Goal: a Fermi velocity of 6.9 ×10⁵ m/s (within 0.2 ×10⁵ m/s) for Rb (bcc), to be reached by adjusting the pressure. All runs used PBEsol in VASP. The runs were limited to 0, 2, 4, 6 and 8 GPa. No other settings were possible.

The first run, at 2 GPa, gave 6.3 ×10⁵ m/s. Since the value was too low and one run gave no direction, the next run was placed at 0 GPa. Result: 7.3 ×10⁵ m/s. No setting met the target of 6.9 ×10⁵ m/s. The neighbouring settings 0 GPa and 2 GPa bracketed it, but neither result was within the tolerance. The closest was 0 GPa, with 7.3 ×10⁵ m/s. A straight line between the two results reached the target at about 0.8 GPa.